Using PBEsol in the unnamed plane-wave code, we go through 10 crystals that contain gold one at a time, looking for an electron mean free path at 300 K of 10.86 nm within 0.30 nm. We start from known values. Earlier calculations give the following Drude plasma energies:

| candidate | structure | Drude plasma energy (eV) |
|---|---|---|
| Cu2Au | cubic Laves | 6.794 |
| InNiAu2 | P4/mmm | 5.873 |
| AgAu2Sn | P4/mmm | 6.970 |
| AuPt2 | I4/mmm | 6.347 |
| AgAu3 | Cmmm | 8.622 |
| HfAu2 | I4/mmm | 2.918 |
| AuPdSn2 | P-3m1 | 6.895 |
| ZrAu2 | I4/mmm | 2.443 |
| In2Ni3Au | P6/mmm | 4.995 |
| InAuPtSn | P3m1 | 7.041 |

Earlier results for crystals that contain gold show that those with a higher Drude plasma energy mostly have a longer electron mean free path at 300 K. We use this to guide the choice.

First up is AuPt2, with an electron mean free path at 300 K of 8.03 nm. Below the target, so we choose AgAu2Sn, whose Drude plasma energy of 6.970 eV is higher, and obtain 10.99 nm. This is the crystal we were looking for, found after two runs.